Adjusting the biaxial strain in the (001) plane to reach a set Fermi velocity in Nb2SiC (P4/mmm)

To establish the biaxial strain in the (001) plane that gives Nb2SiC (P4/mmm) a Fermi velocity of 5.55 ×10⁵ m/s (tolerance 0.02 ×10⁵ m/s), a series of PBE calculations was performed with Quantum ESPRESSO. Runs are available at -2, -1, 0, +1 and +2 % and at no other settings.

An initial calculation at 0 % returned 5.65 ×10⁵ m/s.

As this exceeds the target and the direction of change was not yet known, we performed a further calculation at -1 %, which yielded 5.75 ×10⁵ m/s.

A straight line through the last two points reaches the target at about +1.0 %. The nearest available setting is +1 %, which gave 5.55 ×10⁵ m/s.

The result is within the tolerance, and no further runs were needed. In total the search took three runs.